Target ionisation energy search in films that contain magnesium

This search goes through 12 films that contain magnesium, calculating the ionisation energy of each in turn with r2SCAN+rVV10 in VASP, until one reaches 3.515 eV within 0.100 eV. Before the calculations, each structure was relaxed with PBE. Listed below is the band gap for each candidate, taken from earlier calculations.

```
candidate           crystal structure    film  band gap (eV)
MgO(110)                    rock salt   9.0 Å           2.51
Mg2Sn(111)               antifluorite  15.7 Å           0.43
KMgSb(100)                     P4/nmm  19.4 Å           1.43
MgS(10-10)                     P6_3mc   7.0 Å           3.26
MgZnTe2(11-20)                   P3m1   4.5 Å           3.21
MgSiP2(010)                    Pna2_1  12.1 Å           1.92
MgSiO3(10-11)                     R-3   7.9 Å           3.70
Sr2MgB2O6(100)                   C2/m  12.0 Å           3.90
MgTi2O5(001)                     Cmcm  10.1 Å           2.62
MgZnO2(11-20)                    P3m1   9.9 Å           2.47
MgZrN2(11-20)                    R-3m   4.8 Å           0.16
Mg2BeCd2Te5(11-20)                R3m   9.0 Å           2.36
```

For films that contain magnesium, a larger band gap has mostly gone with a higher ionisation energy in earlier results. The choice is guided by that.

For Mg2BeCd2Te5(11-20), the first candidate, the ionisation energy is 5.830 eV. Too high. Turning to a smaller band gap, the next candidate is MgZrN2(11-20) (0.16 eV), which gives 3.554 eV. This crystal is the one sought, matching 3.515 eV. The search ends after two runs.